Using PBE in GPAW, we calculate the volume per atom of BiFeO3 (R3c) at several settings of the pressure, looking for the one that gives 12.05 Å³ within 0.09 Å³. Runs are available at 0, 5, 10, 15 and 20 GPa and at no other settings.

A first calculation at 0 GPa yields 12.83 Å³. Our current value is too high. Because pressure lowers the volume per atom, the next run uses 10 GPa, and the result is 11.81 Å³.

Since 0 GPa and 10 GPa bracket the target, the next run goes in between, at 5 GPa. The result is 12.25 Å³. None of the available settings gives a result within the tolerance. The target of 12.05 Å³ falls between the results for 5 GPa and 10 GPa, which are neighbours. The closest is 5 GPa, with 12.25 Å³. Linear interpolation between the two results suggests the target would be met at about 7.3 GPa.